The density of Si2GeSn (P-4m2) is to be brought to 4.25 g/cm³, within 0.01 g/cm³, by choosing the biaxial strain in the (001) plane. Each run is an LDA calculation in VASP 6.6.1. The available settings are -2.4, -1.2, 0, +1.2 and +2.4 %. Runs cannot be performed anywhere else.

We start at 0 % and obtain 4.36 g/cm³.

The current result is too high. Given that stretching a crystal usually lowers its density, +2.4 % is the sensible next choice, and it yields 4.25 g/cm³. That is close enough to the target, so we stop here.